### Volume per atom of Sr2TiSnO6 (P4/mmm) as a function of pressure

Task: find the pressure at which Sr2TiSnO6 (P4/mmm) has a volume per atom of 12.64 Å³, within 0.03 Å³. The runs use rigid-ion Morse in LAMMPS. The available settings are 0, 2, 4 and 8 GPa, and no others.

The calculation at 0 GPa comes first. It gives 12.78 Å³.

At this point the value is too high. The next setting follows from a known fact: pressure lowers the volume per atom. So we take 2 GPa. This gives 12.63 Å³.

This is within the tolerance. The search ends.